Looking through crystals that contain tin for a given longitudinal speed of sound

The goal is a longitudinal speed of sound of 3.363 km/s, within 0.100 km/s, found among 11 crystals that contain tin. The longitudinal speed of sound of each candidate is calculated in turn with PBEsol in VASP. For reference, the table below gives the mean nearest-neighbour distance of the candidates, taken from earlier calculations.

| candidate | structure | mean nearest-neighbour distance (Å) |
|---|---|---|
| CaSnO3 | R-3 | 2.11 |
| TiSnO3 | P4mm | 1.95 |
| TiSnS4 | Imma | 2.45 |
| Na2SnO3 | Cmcm | 2.07 |
| AgAuSn | I4/mmm | 2.77 |
| SnP3 | R-3m | 2.34 |
| Cs2Sn2O3 | R-3m | 2.38 |
| Hf2GeSnO8 | Immm | 1.97 |
| SiGe2SnO8 | Cmmm | 1.86 |
| CdSn2Cl6 | P-31m | 2.68 |
| Cs2SnBr4Cl2 | I4/mmm | 2.82 |

The choice is guided by earlier results for crystals that contain tin. There, crystals with a larger mean nearest-neighbour distance mostly had a lower longitudinal speed of sound.

1. For TiSnS4, the first candidate, the calculation gives 4.454 km/s.
2. Since the result is too high, we turn to CdSn2Cl6, which has a larger mean nearest-neighbour distance (2.68 Å). It gives 3.667 km/s.
3. By a linear estimate, the target needs a mean nearest-neighbour distance of about 2.77 Å. Among the remaining crystals, AgAuSn is closest at 2.77 Å. Its result is 3.341 km/s.

That fits the target of 3.363 km/s. The crystal is found after three runs.